I look for an effective hole mass of 0.50 mₑ, within 0.07 mₑ, among 12 crystals that contain bismuth. The calculations are done with r2SCAN+D3(BJ) in the unnamed code, one crystal at a time. Here is the minimum direct gap of each candidate, as found in earlier calculations.

| candidate | structure | minimum direct gap (eV) |
|---|---|---|
| InBiS3 | R3m | 1.517 |
| Bi2SeO5 | Aem2 | 3.394 |
| GeBiTe3 | P-31m | 0.576 |
| SrAgBiSe3 | P2_1/m | 1.287 |
| KHf2BiO6 | C2/m | 3.679 |
| CaBiAsO6 | P312 | 2.463 |
| Bi2Sb4Te9 | Cm | 0.428 |
| Y2Bi2Te3S3 | Pm | 0.911 |
| Bi4Te4SeS | P2/m | 0.583 |
| BiBr | C2/m | 0.984 |
| BiSbTe2S | R3m | 0.354 |
| BiTeBr | Pnma | 1.494 |

Earlier results for crystals that contain bismuth show that those with a larger minimum direct gap mostly have a larger effective hole mass. I use this to guide my choice. Starting with CaBiAsO6, I get 3.82 mₑ. That is too high, so I turn to a crystal with a smaller minimum direct gap: Bi2Sb4Te9, at 0.428 eV. It gives 0.12 mₑ. A linear estimate from the last two runs gives a minimum direct gap of about 0.637 eV. The closest candidate still available is Bi4Te4SeS, at 0.583 eV, and it comes out at 0.20 mₑ. That is too low, so I turn to a crystal with a larger minimum direct gap: Y2Bi2Te3S3, at 0.911 eV. It gives 0.54 mₑ. This is close enough to the target of 0.50 mₑ, so I stop here with this crystal after four runs.